The question addressed here is which biaxial strain in the (100) plane gives ZnCdBr2Cl2 (Cm) a minimum direct gap of 3.26 eV, with a tolerance of 0.02 eV. The answer is obtained from LDA calculations in SIESTA 5.4.2. The crystal structures used in these calculations had previously been relaxed with r2SCAN+D3(BJ). Calculations are available only at the following settings: 0, +1, +2 and +3 %.

The first run, at +2 %, gives 3.06 eV.

As the value is too low and its dependence on the setting is not yet known, the next run is made at 0 %, with the result 3.27 eV.

This value agrees with the target of 3.26 eV within the tolerance, so no further run is required.